Biaxial strain in the (0001) plane as a control on the Fermi velocity of PtSe2 (CdI2 type)

We search for the biaxial strain in the (0001) plane that brings the Fermi velocity of PtSe2 (CdI2 type) to 4.404 ×10⁵ m/s, with a tolerance of 0.010 ×10⁵ m/s. Each run uses PBE+D3(BJ) in VASP. The choice of settings is limited to -2, -1, 0 and +1 %.

We start at +1 % and obtain 4.665 ×10⁵ m/s. The first result, taken at an end of the range, was too high. This leaves only one direction open. Running with -1 % gives 4.518 ×10⁵ m/s.

From the last two runs, a linear estimate gives roughly -2.6 %. The nearest setting is -2 %, with a result of 4.408 ×10⁵ m/s. The result lies within the tolerance, and the target of 4.404 ×10⁵ m/s is met after three runs.

The following table summarizes every run in the order in which it was performed.

| strain (%) | mean Fermi velocity (×10⁵ m/s) |
|---|---|
| 1 | 4.665 |
| -1 | 4.518 |
| -2 | 4.408 |